# Finding the share of Se replaced by Te that gives CdHgSeS (P3m1) a chosen volume per atom

The aim is to find the share of Se replaced by Te at which CdHgSeS (P3m1) has a volume per atom of 30.216 Å³, within 0.100 Å³. The runs use PBE in the unnamed plane-wave code. Runs can be made at 0, 33.3, 66.7 and 100 % only.

The search starts at 0 %. This gives 28.304 Å³. A result that is too low at an extreme setting leaves settings on one side only. The search therefore continued with 33.3 %. This run gave 29.242 Å³. The last two runs define a straight line. It meets the target at about 68 %. The next run is at 66.7 %, the nearest setting. The result is 30.225 Å³. The result lies within the tolerance. No further runs were needed.